**Finding the strain along [111] under uniaxial stress that gives NaCl (rock salt) a chosen transverse strain**

The task: find the strain along [111] under uniaxial stress at which NaCl (rock salt) has a transverse strain of 0.4 %, within 0.1 %. We calculate with PBE+D3 in Quantum ESPRESSO 7.5. The answer has to come from a fixed set of settings, because runs are possible only at -3, -1.5, +1.5 and +3 %.

We begin at −3 %, which gives 0.9 %.

So far the result is too high. We know that a crystal that is stretched in one direction usually shrinks across it. This points us to −1.5 %, and the run there gives 0.4 %.

With this value inside the tolerance, the search is complete after two runs.